This workflow looks for the strain along [010] under uniaxial stress that brings the mean nearest-neighbour distance of TiTa4NbC6 (Cm) to 2.1890 Å, allowing a deviation of 0.0009 Å, and answers the question with PBE calculations in Quantum ESPRESSO 7.5. Calculations are limited to a fixed set of settings, namely -4.5, -3, -1.5 and 0 %.

The initial run is made at 0 % and returns 2.2065 Å. It is known that stretching a crystal usually moves its atoms apart. With the value so far too high, the workflow continues on the side this indicates and calculates −3 %, which yields 2.1980 Å. Continuing in the same direction, which proved correct but insufficient, the run at −4.5 % yields 2.1893 Å. Since the result falls inside the tolerance, the search is complete after three runs.